Using MACE-MPA-0 in MACE 0.3.16, we calculate the longitudinal speed of sound of one candidate after another from 8 crystals that contain gallium until one comes within 0.100 km/s of 4.210 km/s.

Each candidate's volume per atom, known from earlier work of this kind, is given in the table that follows.

| candidate | structure | volume per atom (Å³) |
|---|---|---|
| Be2AlGa3O8 | Pm | 11.4 |
| Sc2GaAsN4 | Pm | 13.6 |
| GaInBi2 | P3m1 | 35.9 |
| AlGa7As7P | Cm | 23.3 |
| GaBPN | P3m1 | 12.2 |
| AlGa2Sb3 | I-4m2 | 29.8 |
| Al2Ga2In2SbAs5 | C2 | 26.5 |
| GaIn3P4 | Amm2 | 25.3 |

Since earlier results for crystals that contain gallium show the longitudinal speed of sound mostly to be lower when the volume per atom is larger, the candidates are chosen with this in mind.

Starting with GaBPN, we obtain a longitudinal speed of sound of 6.540 km/s. The result is above the target. We therefore move to a larger volume per atom and take Al2Ga2In2SbAs5 (26.5 Å³), which gives 4.416 km/s. From the last two results, a straight line suggests a volume per atom of about 27.9 Å³. The remaining candidate closest to this is AlGa2Sb3 (29.8 Å³), giving 4.141 km/s. This crystal is therefore the one we were looking for, and no further candidates need checking.